Suppose we want the density of states near the Fermi level of Nb3Sn (Pm-3n) to be 1.168 states/eV per atom, give or take 0.010 states/eV per atom. What biaxial strain in the (001) plane is needed? Calculations with r2SCAN, using the unnamed code, will tell us. You cannot pick any setting you like, though. A run can be carried out at 0, +0.5, +1 and +1.5 % only.

A first run at +0.5 % returns 1.264 states/eV per atom.

That is too high, and a single run cannot tell us which way to go, so we make a second run at +1.5 %. It gives 1.169 states/eV per atom. This is near enough to 1.168 states/eV per atom, so we stop after two runs.